Searching over the strain along [010] under uniaxial stress for a wanted minimum direct gap of GeSn3O8 (Immm)

Which strain along [010] under uniaxial stress gives GeSn3O8 (Immm) a minimum direct gap of 0.637 eV? A result within 0.006 eV counts as a hit. Runs are made with PBE+D3(BJ) in VASP 6.6.1. These calculations start from structures relaxed with PBE. Only a fixed set of settings is available. These are -1.5, -0.75, 0, +0.75 and +1.5 %.

The first run is at +1.5 %. It gives 0.584 eV.

The first run was made at an extreme setting. Its result was too low. That leaves only the settings on one side. The next choice is 0 %, which gives 0.635 eV.

The result agrees with 0.637 eV within the tolerance. The search ends after two runs.